# Effect of biaxial strain in the (001) plane on the mean nearest-neighbour distance of Al4SbAs3 (P-43m)

The biaxial strain in the (001) plane is varied until the calculated mean nearest-neighbour distance of Al4SbAs3 (P-43m) comes within 0.0009 Å of 2.5251 Å. All runs use PBEsol in SIESTA 5.4.2. The admissible settings for a run are limited to -0.75, 0, +0.75 and +1.5 %.

At +0.75 %, the first run yields 2.5190 Å. At this stage the result was too low. It is known that stretching a crystal usually moves its atoms apart. Accordingly, the search moved to +1.5 %, where the calculated value was 2.5250 Å. This result lies within the tolerance, and the search ended.